We're looking through 13 crystals that contain bismuth for a band gap of 1.122 eV, with a tolerance of 0.200 eV. The band gap of each candidate is calculated with HSE06 in VASP 6.6.1 as we go. These calculations start from structures relaxed earlier with another method, namely r2SCAN.

What we have to start with is the mean atomic mass of each one:

| candidate | structure | mean atomic mass (u) |
|---|---|---|
| SrTiBi2O6 | R32 | 64.9 |
| SrBi2S6 | P-31m | 77.5 |
| AgBiO2 | R-3m | 87.2 |
| BiSbTe2S | Cm | 123.6 |
| LiTi2BiO6 | R3 | 40.8 |
| Ba2InBiO6 | Fm-3m | 69.4 |
| LiBiTeO6 | Imma | 48.8 |
| Sc3Ge2BiTe8 | Pm | 107.9 |
| Bi2Se3 | R-3m | 131.0 |
| CuBiSeO | P4/nmm | 91.9 |
| KHf2BiO6 | Amm2 | 70.1 |
| SnBi2Se4 | I-4m2 | 121.8 |
| CsMnBi | P4/nmm | 132.3 |

Going by earlier results for crystals that contain bismuth, those whose mean atomic mass is higher mostly have a band gap that is smaller. That steers the next pick.

1. The search opens with SnBi2Se4, with a band gap of 0.000 eV.
2. The result lies below the target. The next candidate therefore has a lower mean atomic mass, namely CuBiSeO at 91.9 u, and gives 1.073 eV.

So the search is over, since this crystal is the one being looked for.